**Finding the share of Ga replaced by In at which GaSb (zinc blende) reaches a target mean nearest-neighbour distance**

To find the share of Ga replaced by In that brings the mean nearest-neighbour distance of GaSb (zinc blende) to 2.678 Å (tolerance 0.007 Å), we ran a series of r2SCAN calculations in VASP 6.6.1. Only the settings 0, 25, 50, 75 and 100 % are accessible in the present set of runs.

Our initial setting of 75 % gives 2.745 Å.
The value exceeds the target, and with a single run the direction is unknown. At 100 %, a second calculation gives 2.840 Å.
From a straight line through the two most recent points, the target lies at roughly 57 %. At 50 %, the closest setting available, we obtain 2.719 Å.
Linear estimation from the last two results places the target near 33 %, so we ran 25 %, which yields 2.692 Å.
The last step went in the right direction but not far enough, so we continued to 0 %, which gives 2.657 Å.
Between the adjacent settings 0 % and 25 % the result passes through the target of 2.678 Å, yet neither falls within the tolerance. 25 % gives the nearest value, 2.692 Å. Interpolating linearly, the target would be met at about 15 %.